The goal was to identify which of 9 crystals of three elements has an effective hole mass of 1.9 mₑ to within 0.1 mₑ. For this purpose, the effective hole mass was calculated with vdW-DF-cx in SIESTA, one candidate after another. All calculations were performed on structures that had previously been relaxed with PBE.

The table below lists the band gap of each candidate, as known from earlier calculations.

```
candidate        band gap (eV)
ZrTi3O8 (P2/m)            1.90
GaAlSb2 (Cm)              0.48
ScAl2N3 (Cc)              2.91
MgSnO3 (R3m)              0.42
Zr3HfS8 (P-4m2)           0.78
SnSiO4 (C2)               2.45
Ga3AlN4 (Pc)              2.28
Al4InSb5 (Imm2)           0.87
Si4Ge5Sn (Imm2)           0.35
```

The choice of candidates was guided by earlier results for crystals of three elements, in which a larger band gap mostly goes together with a larger effective hole mass.

1. The initial calculation, for Zr3HfS8, gives 0.4 mₑ.
2. As the value lies below the target, the search continued with SnSiO4, which has a larger band gap of 2.45 eV and gives 1.9 mₑ.

Its value matches the target of 1.9 mₑ within the tolerance, so this is the crystal that was sought.